Finding the biaxial strain in the (0001) plane that sets the volume per atom of MoN (NiAs type)

Calculations with PET-OMat-S in UPET are used to locate the biaxial strain in the (0001) plane at which the volume per atom of MoN (NiAs type) equals 10.15 Å³ to within 0.02 Å³. Runs are available only at 0, +0.75, +1.5 and +2.25 %.

We begin at +1.5 % and obtain 10.26 Å³.

The last result is too high. Given that stretching a crystal usually gives it more volume, the search continues with +0.75 %. The result there is 10.15 Å³.

The result matches the target of 10.15 Å³ within the tolerance, so the search stops after two runs.